### Which pressure gives MgCdNF (P3m1) the wanted mean nearest-neighbour distance

This entry looks for the pressure at which MgCdNF (P3m1) has a mean nearest-neighbour distance of 2.025 Å, within 0.002 Å. The runs use PBE+D3(BJ) in GPAW. The choice of setting is limited to 0, 1.5, 3 and 6 GPa.

The first run, at 0 GPa, gives 2.046 Å. So far the result is too high. Since pressure usually brings the atoms closer together, the search moves to 1.5 GPa. The value there is 2.035 Å.

The last two points, joined by a straight line, meet the target at about 2.9 GPa. The closest setting on offer is 3 GPa. There the value is 2.025 Å. The search ends here, after three runs. The result is within the tolerance.